In this example we ask which of 10 crystals of space group I-4 has a band gap of 1.23 eV, within 0.20 eV. The band gap is calculated for one candidate at a time, using PBEsol in Quantum ESPRESSO. The crystal structures used here had previously been relaxed with PBE.

Before we begin, we collect the known values of mean atomic mass for all candidates in a table.

```
candidate   mean atomic mass (u)
Cu2ZnSnSe4                 78.38
Zr2SiGeO8                  34.26
Cu2HgSiS4                  60.50
Cu2HgSiSe4                 83.96
SnSiO4                     35.13
Si5GeN8                    23.22
Zr2HfSiO8                  43.08
ZrHfSi2O8                  37.82
Al2CdS4                    42.09
SiO2                       20.03
```

Within crystals of space group I-4, earlier results show that the band gap is mostly smaller when the mean atomic mass is higher. This observation guides the choice that follows.

The first candidate is SiO2, with a calculated band gap of 5.67 eV. Because this is too high, the next run is for Cu2ZnSnSe4, a crystal with a higher mean atomic mass (78.38 u). It yields 0.00 eV. A straight line through the last two results places the target at a mean atomic mass of about 65.72 u. Of the remaining candidates, Cu2HgSiS4 comes nearest, with 60.50 u, and it gives 0.53 eV. A linear estimate from the last two results suggests a mean atomic mass of roughly 36.88 u. Among those left, ZrHfSi2O8 is the nearest, at 37.82 u. Its result is 4.22 eV. The result lies above the target. We therefore turn to Zr2HfSiO8, which has a higher mean atomic mass of 43.08 u, and obtain 4.05 eV. At this point the search has no crystal to propose. With 1.23 eV as the goal, the results so far and the rule we followed indicate a mean atomic mass between 43.08 u and 60.50 u for the wanted crystal. None of the remaining candidates has a value in that range. For reference, the closest result was that of Cu2HgSiS4, at 0.53 eV.